Searching over the pressure to reach a target density of states near the Fermi level for CdCuS2 (P-4m2)

Our goal was a density of states near the Fermi level of 0.83 states/eV per atom, within 0.01 states/eV per atom, for CdCuS2 (P-4m2). The question was which pressure gave this, and we found out by calculation with RPBE in VASP 6.6.1. We could only run calculations at 0, 2, 4 and 6 GPa, so we limited the search to these settings.

We started at 0 GPa and got 0.87 states/eV per atom. We had started at one end of the range, and the result there was already too high. Because no setting lay further out on that side, the search could only continue in the other direction. The next run used 2 GPa and returned 0.82 states/eV per atom. That was close enough, and the search ended here. An interpolation between the runs put the exact value of 0.83 states/eV per atom at about 1.60 GPa.